This problem asks for the pressure that brings the density of In2CdSiO6 (P4/mmm) to 6.946 g/cm³, within 0.030 g/cm³. Each run is a PBE calculation in VASP 6.6.1. Runs are possible at 0, 4, 8 and 16 GPa, and at no intermediate or other setting.

Starting at 0 GPa, the calculation gives 6.319 g/cm³.
The current value is too low. It is known that pressure raises the density, so the search continues with 8 GPa, which yields 6.670 g/cm³.
A straight line through the last two runs reaches the target at about 14.3 GPa. The nearest available setting is 16 GPa, which gives 6.959 g/cm³.
The result agrees with the target of 6.946 g/cm³ within the tolerance, so the search is complete after three runs.